## Progress on finding the biaxial strain in the (001) plane that gives BPO4 (I-4) the wanted band gap

The question for this part of the work was at what biaxial strain in the (001) plane the band gap of BPO4 (I-4) comes to 8.33 eV, within 0.01 eV. We answered it with r2SCAN+D3(BJ) calculations in VASP 6.6.1. The set of settings we were able to run comprises 0, +0.75, +1.5 and +2.25 % and nothing else.

The first run, at 0 %, gave 8.36 eV. After the first run, made at an extreme of the range, came out too high, the direction of the search was fixed, and the following run at +1.5 % produced 8.29 eV. The last two runs, joined by a straight line, point to about +0.64 %. At +0.75 %, the nearest setting we could use, the calculation gave 8.33 eV. That is close enough to the target of 8.33 eV, and no further runs were needed.